At what share of As replaced by Sb does the density of states near the Fermi level of AlAs (rock salt) come to 0.345 states/eV per atom, within 0.007 states/eV per atom? Calculations with HSE06 in the unnamed plane-wave code provide the answer. I could run the calculations only at the following settings: 0, 25, 50 and 100 %.

At 100 %, the first calculation yielded 0.433 states/eV per atom. Since the first result, taken at the outermost setting, was too high, only one direction was left to explore. The next run used 25 % and returned 0.345 states/eV per atom. With this value inside the tolerance, I ended the search, having made two runs.